**Locating a prescribed ionisation energy within films that contain scandium**

Which of 12 films that contain scandium has an ionisation energy of 5.345 eV, within 0.100 eV? The ionisation energy is calculated with PBEsol in Quantum ESPRESSO 7.5, one candidate at a time.

Previous calculations provide the following mean nearest-neighbour distance for the candidates.

```
candidate,crystal structure,film,mean nearest-neighbour distance (Å)
ScGaO3(10-10),P6_3/mmc,5.7 Å,1.94
YScInN3(110),I4mm,4.7 Å,2.21
Sc2CO(11-20),P-6m2,3.8 Å,2.09
ScAsO4(110),I4_1/amd,4.8 Å,1.78
CaScTlN2(11-20),R3m,6.8 Å,2.14
Sc4AlN5(110),I4/m,4.9 Å,2.03
Sc3AlN4(010),P2_1/m,6.2 Å,1.99
Sc2TaNbO8(001),Immm,3.4 Å,2.00
Y2ScInN4(11-20),R3m,5.0 Å,2.14
ScGaN2(010),Pmc2_1,17.8 Å,1.98
Sc4InN5(010),Immm,4.5 Å,2.15
ScZnAlO4(11-20),R3m,6.5 Å,1.88
```

Earlier results for films that contain scandium show that those with a larger mean nearest-neighbour distance mostly have a lower ionisation energy. This guides the choice of candidates.

Run 1: Sc3AlN4(010), with an ionisation energy of 3.690 eV. Below target, so the next candidate is ScZnAlO4(11-20), with a smaller mean nearest-neighbour distance of 1.88 Å. It gives 5.402 eV. With this result inside the tolerance, the crystal is identified and the search is complete after two runs.